The question taken up next concerns ZrTe2 (single layer): which biaxial strain in its plane gives it a mean nearest-neighbour distance of 2.9105 Å, to within 0.0020 Å? It is settled by calculations with PBEsol in SIESTA. Calculations are available at 0, +1.5, +3 and +6 % and at no other settings.

Starting at 0 % gives a value of 2.8945 Å.

So far the result is too low. It is known that stretching a crystal usually moves its atoms apart, and this points the search toward +1.5 %. The value there is 2.9016 Å.

According to a straight line through the two most recent results, the target lies at about +3.4 %. Since the nearest setting available is +3 %, the next run is made there and gives 2.9114 Å.

That is close enough to the target of 2.9105 Å, so no further run is needed.